The aim is to find the pressure at which FePt3 (P4/mmm) has a mean nearest-neighbour distance of 2.718 Å, to within 0.001 Å. Calculations were carried out with MEAM in LAMMPS. The setting may take the values 0, 1.5, 3, 4.5 and 6 GPa and no others.

The search begins at 3 GPa, where the result is 2.708 Å. So far the value is too low. It is known that pressure usually brings the atoms closer together. The search therefore continues with 1.5 GPa, and the result is 2.713 Å.

Fitting a straight line to the two most recent points suggests about 0.0 GPa. The closest setting that can be used is 0 GPa, where the result is 2.718 Å. The tolerance is satisfied with this run, which concludes the search after three runs.